A search among crystals that contain tin for a given mean nearest-neighbour distance

It is asked which of 12 crystals that contain tin has a mean nearest-neighbour distance of 2.4325 Å, within 0.0200 Å. The mean nearest-neighbour distance is calculated with PBEsol+D3 in SIESTA for one candidate at a time.

The table below lists the known mean atomic mass of each candidate.

| candidate | structure | mean atomic mass (u) |
|---|---|---|
| Li2CdSnS4 | I-42m | 46.66 |
| Sn3N4 | P6_3/m | 58.88 |
| Rb2SnBr6 | Fm-3m | 85.45 |
| Rb2SnF6 | Fm-3m | 44.85 |
| Sn2IF3 | Cmcm | 70.22 |
| Cd2SnO4 | Pbam | 58.22 |
| ZnSnP2 | I-42d | 61.51 |
| ZnCdSn2O6 | R3 | 51.12 |
| SnS2 | P6_3mc | 60.94 |
| Ca6SiSnO2 | P4/mmm | 41.93 |
| CaSn2O5 | C2/c | 44.69 |
| SiGeSn2O8 | P-1 | 38.84 |

Earlier results for crystals that contain tin show that those with a higher mean atomic mass mostly have a larger mean nearest-neighbour distance. This is used to guide the choice of candidates.

The calculation is first performed for Li2CdSnS4, yielding a mean nearest-neighbour distance of 2.3890 Å. To raise the result, a crystal with a higher mean atomic mass is required, and ZnCdSn2O6, with 51.12 u, is selected. It gives 2.0657 Å. The result obtained for ZnCdSn2O6 does not follow the expected trend and moves away from the target. Hence the mean atomic mass is not all that counts, and additional candidates are calculated. Since the value falls short of the target, a candidate with a higher mean atomic mass is chosen, namely Sn2IF3 (70.22 u). The calculation yields 2.4234 Å. With this, the crystal that was sought has been found.